## Looking for the strain along [0001] under uniaxial stress that gives PtTe2 (CdI2 type) the wanted density

At which strain along [0001] under uniaxial stress does the density of PtTe2 (CdI2 type) come to 10.013 g/cm³, give or take 0.010 g/cm³? We answer this with r2SCAN+D3(BJ) runs in VASP 6.6.1. The available settings are limited to 0, +1, +2 and +3 %, and the answer must be sought among these.

Starting point 0 %, result 10.078 g/cm³. +2 % is the next setting to try, since the current value is too high and stretching a crystal usually lowers its density. It comes out at 9.941 g/cm³. A straight line through the last two runs hits the target at about +0.9 %. The nearest available setting is +1 %, which gives 10.011 g/cm³. That matches 10.013 g/cm³ within the tolerance. Search finished.

The table below collects the runs above, oldest first.

```json
[
  {"strain (%)": 0, "density (g/cm³)": 10.078},
  {"strain (%)": 2, "density (g/cm³)": 9.941},
  {"strain (%)": 1, "density (g/cm³)": 10.011}
]
```